### Memo: share of Co replaced by Hf needed to reach a target lattice parameter a for Co (fcc)

To find the share of Co replaced by Hf that brings the lattice parameter a of Co (fcc) to 3.51 Å (within 0.01 Å), a series of r2SCAN calculations was run in VASP 6.6.1. Runs are available only at 0, 3.7, 6.25 and 12.5 %.

The first run, at 6.25 %, gives 3.57 Å. That is too high, and one run does not show which way to go. A second run at 0 % gives 3.51 Å. Result within tolerance: 0 %, giving 3.51 Å. Runs made: two runs.